We look for the pressure at which LiBiO3 (R-3c) has a volume per atom of 11.29 Å³. A deviation of up to 0.03 Å³ is accepted. Each run is an r2SCAN calculation with VASP. The list of possible settings is fixed: 0, 2.5, 5 and 7.5 GPa. Runs at other settings are not possible.

The search begins at 0 GPa, with a result of 11.92 Å³. The search stands at a value that is too high. It is known that pressure lowers the volume per atom. Following that, the next setting is 5 GPa. It gives 11.47 Å³.

From a linear estimate, the target lies at about 7.0 GPa. We pick 7.5 GPa, the nearest available setting, and get 11.29 Å³. The result falls within the tolerance. The search is done, with three runs in total.